The aim of this part of the work was to locate the share of Ga replaced by Mg for which the lattice parameter b of AlGa2Sb3 (C222_1) equals 18.4492 Å within a tolerance of 0.0090 Å. The calculations were carried out with r2SCAN in the unnamed plane-wave code. Since runs are possible only at 0, 6.25, 12.5 and 25 %, the answer is restricted to these values.

At 25 %, the initial run gives 18.8582 Å. With the first run at the edge of the range giving too high a value, the search could continue in one direction only, and the run at 6.25 % then gave 18.4675 Å. Although the change went the right way, it was too small, and the next calculation was therefore made further on, at 0 %. It yields 18.4449 Å. This is close enough to the target of 18.4492 Å to fall within the tolerance, which ended the search.